### Finding the biaxial strain in the (001) plane that gives DyLuFe4 (F-43m) a set density

This section looks at the density of DyLuFe4 (F-43m). We look for the biaxial strain in the (001) plane where it equals 10.488 g/cm³, within 0.020 g/cm³. All runs use PBEsol in VASP. The runs are limited to -2.4, -1.2, 0, +1.2 and +2.4 %.

The first result, at +1.2 %, is 10.603 g/cm³. The value so far is too high. We know that stretching a crystal usually lowers its density. So the next run used +2.4 %. It gave 10.489 g/cm³. So the target of 10.488 g/cm³ is met within the tolerance. It took two runs.